### Finding the biaxial strain in the (110) plane that gives ScAlN2 (P4/mmm) a chosen in-plane stress

The biaxial strain in the (110) plane is adjusted until the in-plane stress of ScAlN2 (P4/mmm) lies within 0.800 GPa of 3.072 GPa. Each run uses PBEsol as implemented in Quantum ESPRESSO. The calculations are available only at the following settings: -1.6, -0.8, +0.8 and +1.6 %.

The first run, at -0.8 %, gives -3.957 GPa.

The value obtained so far was too low. It is known that more stretching needs more tensile stress. The next run therefore used +1.6 %, on the side this points to. It gave 6.771 GPa.

A linear estimate from the last two results points to about +0.77 %. The run at +0.8 %, the closest available setting, gives 3.558 GPa.

This result lies within the tolerance, so the search ends here.